For RbC8 (P6/mmm), the biaxial strain in the (0001) plane is varied until the in-plane stress comes to 6.5 GPa, within 1.0 GPa. The calculations use PBEsol in Quantum ESPRESSO. Runs are possible at -2, -1, +1 and +2 % only.

At +2 %, the result is 12.5 GPa.

Value too high. The correction follows from the fact that more stretching needs more tensile stress, so -1 % is run next and gives -6.8 GPa.

From the last two runs, a linear estimate gives roughly +1.1 %. The closest setting that can be used is +1 %. It yields 6.3 GPa.

This is within the tolerance, and the search ends after three runs.